Out of 10 crystals of three elements, we want the one with a formation energy of -3.138 eV/atom within 0.050 eV/atom. The formation energy comes from PBE calculations in the unnamed plane-wave code, done candidate by candidate.

From earlier calculations we already know the mean nearest-neighbour distance of every candidate. Here they are:

```
candidate  structure  mean nearest-neighbour distance (Å)
HfTi3O8           Pm                                 1.87
ScPS4            I-4                                 2.14
Nb3CN2          C2/m                                 2.19
NaI3O8           P-4                                 1.90
TaTeO           Cmmm                                 2.32
Zr2HfN3         P2/m                                 2.27
InCo2Sb         P2_1                                 2.48
Sc4Al3Cu       Im-3m                                 2.91
CuGeO2        P4/nmm                                 2.04
Ga5As2P3         R3m                                 2.40
```

Among crystals of three elements, a larger mean nearest-neighbour distance mostly goes with a higher formation energy, according to earlier results. This tells us where to look first. Our first calculation is for Sc4Al3Cu: -0.397 eV/atom. To bring the value down we choose a smaller mean nearest-neighbour distance: CuGeO2 has 2.04 Å and gives -0.735 eV/atom. The result is above the target. We move to a smaller mean nearest-neighbour distance and pick HfTi3O8 (1.87 Å), which gives -3.110 eV/atom. This is close enough to the target of -3.138 eV/atom, and the search ends with this crystal after three runs.